This entry seeks a crystal with a transverse speed of sound of 2.69 km/s, within 0.10 km/s, among 9 crystals that contain germanium. Each candidate is calculated in turn with PBE, using CP2K. Values of the mean nearest-neighbour distance from earlier calculations are given for each candidate in the table below.

```
candidate     structure  mean nearest-neighbour distance (Å)
Si5Ge              P3m1                               2.3734
ZrSiGe2            Amm2                               2.5436
SiGe3Pb2             Cm                               2.5478
SiGe2SnO8          Pmmm                               1.8981
Si4GeC             P3m1                               2.1875
Ge2SeS           P4/mmm                               2.7838
HfPtGe     half-Heusler                               2.6736
GeSn2C             P3m1                               2.3809
TiGeO4            F-43m                               1.7636
```

Within crystals that contain germanium, earlier work shows that a lower transverse speed of sound is mostly found together with a larger mean nearest-neighbour distance, and candidates are chosen accordingly. For SiGe2SnO8, the first candidate, the transverse speed of sound comes out at 4.51 km/s. With the result above the target, ZrSiGe2 follows, having a mean nearest-neighbour distance of 2.5436 Å, which is larger. Its result is 2.63 km/s. The result falls within the tolerance of the target, so this is the crystal being sought.